Finding the pressure that gives TiSiO4 (F-43m) a target density

At what pressure does TiSiO4 (F-43m) reach a density of 1.971 g/cm³, to within 0.005 g/cm³? To find out, we run PBEsol calculations in VASP at several settings. The set of settings that can be run is fixed to 0, 1.5, 3 and 6 GPa.

Running at 0 GPa first, we obtain 1.880 g/cm³. The current result is too low. It is known that pressure raises the density, so the search continues with 1.5 GPa. This gives 1.903 g/cm³.

Going by a straight line through the two latest results, the target should be at roughly 5.9 GPa. So we take 6 GPa, the nearest available, and obtain 1.970 g/cm³. That is close enough to 1.971 g/cm³, and the search ends after three runs.

Here is the full list of runs described above, from first to last.

| pressure (GPa) | density (g/cm³) |
|---|---|
| 0 | 1.880 |
| 1.5 | 1.903 |
| 6 | 1.970 |